We want to find the share of Si replaced by Sn at which NiSi (P2_13) has a lattice parameter a of 4.51 Å, give or take 0.01 Å. To get there we run LDA calculations in CP2K 2026.2. The list of possible settings is short: 0, 6.25, 12.5 and 25 %. Nothing outside that list can be run.

A first run at 0 % gives 4.42 Å.

Starting at the edge of the available settings gave a value below what we want. Nothing lies past that edge, so the search can only continue inward, with 12.5 %. That run gives 4.51 Å. Close enough, so no further runs are needed.